The aim is to find the biaxial strain in the (001) plane at which YSc2InN4 (P2/m) has a mean nearest-neighbour distance of 2.2969 Å, within 0.0020 Å. The runs were made with PET-OMAD-S in UPET. Calculations can be run only at the settings 0, +1.2, +2.4 and +3.6 %, so the answer has to be taken from among these values.

A first run is made at 0 %. It gives 2.2696 Å. It is known that stretching a crystal usually moves its atoms apart. As the value obtained so far is too low, the search moves to +1.2 %, and the result there is 2.2825 Å. A straight line through the last two runs reaches the target at about +2.5 %. The nearest available setting is +2.4 %, which gives 2.2959 Å. This meets the target of 2.2969 Å within the tolerance, and no further runs are needed.